### Picking out one of the crystals that contain rhodium with a given density

Among 15 crystals that contain rhodium, which one has a density of 10.779 g/cm³, within 0.200 g/cm³? We calculate the density one candidate at a time with MACE-MPA-0 in MACE 0.3.16. Here is the mean atomic mass for each candidate, known before we start:

| candidate | structure | mean atomic mass (u) |
|---|---|---|
| Hf2VRh | Cmmm | 128 |
| Ca2PtRhO6 | C2/m | 47 |
| AlRhRu | P3m1 | 77 |
| Ga2Rh5As | Pbam | 91 |
| NiPtRh6 | P-6m2 | 109 |
| Ni2Rh7 | P-31m | 93 |
| Fe5CoRh4 | P4/m | 75 |
| RhRu5 | P-6m2 | 101 |
| CuRh2Te4 | spinel | 111 |
| Fe4Co3Rh | P4/mmm | 63 |
| Co9Rh2Ir | P-62m | 77 |
| Al4CuRh | C2/m | 46 |
| CuRh2Se4 | spinel | 84 |
| Al2RhIr | Heusler | 87 |
| Al8NiRhIr2 | C222 | 63 |

We lean on earlier results for crystals that contain rhodium here, which show that those with a higher mean atomic mass mostly also have a higher density.

Our first pick is RhRu5. It comes out at 12.107 g/cm³.

We're above the target, so we pick Al2RhIr, whose mean atomic mass of 87 u is lower. That gives 10.660 g/cm³.

That matches the target of 10.779 g/cm³, so this is the crystal the search was after.